The aim is to identify, among 10 films that contain nickel, one with a minimum direct gap of 0.38 eV (within 0.07 eV), calculating candidates one after another with r2SCAN in the unnamed plane-wave code. Earlier calculations provide the mean nearest-neighbour distance of each candidate, as given in the table below.

```json
[
  {"candidate": "LaNiBi(110)", "crystal structure": "half-Heusler", "film": "11.7 Å", "mean nearest-neighbour distance (Å)": 2.6917},
  {"candidate": "HfNiGe(110)", "crystal structure": "half-Heusler", "film": "12.3 Å", "mean nearest-neighbour distance (Å)": 2.4642},
  {"candidate": "SrNiO3(10-10)", "crystal structure": "P6_3mc", "film": "4.6 Å", "mean nearest-neighbour distance (Å)": 1.9921},
  {"candidate": "BaNiO3(11-20)", "crystal structure": "P6_3mc", "film": "5.6 Å", "mean nearest-neighbour distance (Å)": 1.9994},
  {"candidate": "TiNiGe(110)", "crystal structure": "half-Heusler", "film": "7.9 Å", "mean nearest-neighbour distance (Å)": 2.3626},
  {"candidate": "HfTiNi2Sn2(110)", "crystal structure": "Pmn2_1", "film": "3.8 Å", "mean nearest-neighbour distance (Å)": 2.3914},
  {"candidate": "NiAsP(010)", "crystal structure": "Pca2_1", "film": "5.6 Å", "mean nearest-neighbour distance (Å)": 2.2159},
  {"candidate": "BaNiF6(11-20)", "crystal structure": "R-3m", "film": "11.0 Å", "mean nearest-neighbour distance (Å)": 1.8991},
  {"candidate": "MgNiO3(0001)", "crystal structure": "R-3", "film": "18.0 Å", "mean nearest-neighbour distance (Å)": 1.8795},
  {"candidate": "Y2ZnNiO6(11-20)", "crystal structure": "R-3", "film": "5.4 Å", "mean nearest-neighbour distance (Å)": 1.9350}
]
```

For films that contain nickel, earlier results indicate that the minimum direct gap is mostly smaller where the mean nearest-neighbour distance is larger. This relation was used to choose candidates.

For LaNiBi(110), the first candidate, the result is 0.21 eV. Since the value falls short, a candidate with a smaller mean nearest-neighbour distance comes next. That is HfNiGe(110) (2.4642 Å), which gives 0.42 eV. Because this result lies within the tolerance, this crystal is the one sought, identified after two runs.